Search for a target mean nearest-neighbour distance among crystals of space group C2/m

The aim is to identify, among 12 crystals of space group C2/m, a crystal whose mean nearest-neighbour distance is 1.9065 Å to within 0.0200 Å. Candidates are calculated one after another with SevenNet-0 using SevenNet 0.13.0.

The candidates and their known mean atomic mass are as follows.

```json
[
  {"candidate": "Ge3SnO8", "mean atomic mass (u)": 38.7},
  {"candidate": "Cu5Pt", "mean atomic mass (u)": 85.5},
  {"candidate": "Al5Cu3Au2", "mean atomic mass (u)": 71.9},
  {"candidate": "Mg2MnB6", "mean atomic mass (u)": 18.7},
  {"candidate": "Hf3GeO8", "mean atomic mass (u)": 61.3},
  {"candidate": "Ba2TaBiO6", "mean atomic mass (u)": 76.1},
  {"candidate": "AlInCu2Sn2O8", "mean atomic mass (u)": 45.3},
  {"candidate": "Lu2AlGaO6", "mean atomic mass (u)": 54.3},
  {"candidate": "CrMo5N6", "mean atomic mass (u)": 51.3},
  {"candidate": "Mg5CdO6", "mean atomic mass (u)": 27.5},
  {"candidate": "Sc6AlInN8", "mean atomic mass (u)": 32.7},
  {"candidate": "Ta6O13", "mean atomic mass (u)": 68.1}
]
```

The search draws on a tendency seen in earlier results for crystals of space group C2/m, where those with a higher mean atomic mass mostly also have a larger mean nearest-neighbour distance.

The first candidate is Ta6O13, with a mean nearest-neighbour distance of 1.9410 Å. The value is above the target. Next comes a crystal with a lower mean atomic mass: Hf3GeO8, at 61.3 u. Its result is 1.9977 Å. The result for Hf3GeO8 does not follow the rule of thumb and lies further from the target. The mean atomic mass alone is thus an incomplete guide. As the result exceeds the target, the next candidate should have a lower mean atomic mass. CrMo5N6, with 51.3 u, yields 2.1331 Å. For CrMo5N6, the value departed from the target against expectation, which indicates that the mean atomic mass is not the only relevant factor. To bring the result down, a crystal with a lower mean atomic mass is chosen, namely Mg5CdO6 at 27.5 u, and it yields 2.1304 Å. To bring the result down, a crystal with a lower mean atomic mass is chosen, namely Mg2MnB6 at 18.7 u, and it yields 1.9070 Å. The search therefore ends with this crystal, having required five runs in total.